Finding the thickness of a film with (11-20) faces that gives MgZnO2 (P3m1) the wanted mean nearest-neighbour distance

This entry searches for the thickness of a film with (11-20) faces at which the mean nearest-neighbour distance of MgZnO2 (P3m1) is 1.9221 Å, allowing 0.0010 Å. PET-MAD-S 1.6+D3(BJ) calculations in UPET supply the values. The setup allows runs at 4.9, 6.6, 8.2 and 9.9 Å, with no settings in between or beyond these.

At 8.2 Å the result is 1.9167 Å. The value is too low, but one point does not show the direction. I try 6.6 Å next, which gives 1.9021 Å. The value moved away from the target, so I try 9.9 Å in the opposite direction and get 1.9215 Å. This lies within the tolerance of the target, so the search ends here.

For reference, here are all of these runs in the order they were carried out.

```
thickness (Å)  mean nearest-neighbour distance (Å)
8.2                                         1.9167
6.6                                         1.9021
9.9                                         1.9215
```